## Which of the crystals of space group C2/m meets the volume per atom target

Among 14 crystals of space group C2/m, one with a volume per atom of 13.345 Å³, within 0.300 Å³, is sought. Each candidate gets its own PBEsol calculation in VASP 6.6.1.

The mean atomic mass is already known for every candidate and is listed below.

```
candidate    mean atomic mass (u)
Fe2SO                        39.9
Ti2Ta2Nb2C3                  75.5
LiCuAgS2                     48.5
Y2Sc2InN5                    45.3
In4SiO8                      47.3
Sc2AlGaN4                    30.3
K2LaYTe4                    102.1
Sc2Ga2InN5                   41.4
TiGe3O8                      32.8
Zn4SiSnO8                    38.3
ZrZnO3                       40.9
Hf5P5O2                      89.9
Ni3Pd                        70.6
NiCu5                        62.7
```

Earlier results for crystals of space group C2/m show that those with a higher mean atomic mass mostly have a larger volume per atom. This guides the choice.

A first calculation for Sc2AlGaN4 gives 10.033 Å³. To raise the result, the next crystal has a higher mean atomic mass: Sc2Ga2InN5, at 41.4 u. Its calculation gives 10.820 Å³. Linear estimate from the last two results: a mean atomic mass of about 77.0 u. Next is Ti2Ta2Nb2C3 (75.5 u), the closest left, with 13.411 Å³. Close enough to 13.345 Å³, so this crystal is the one looked for.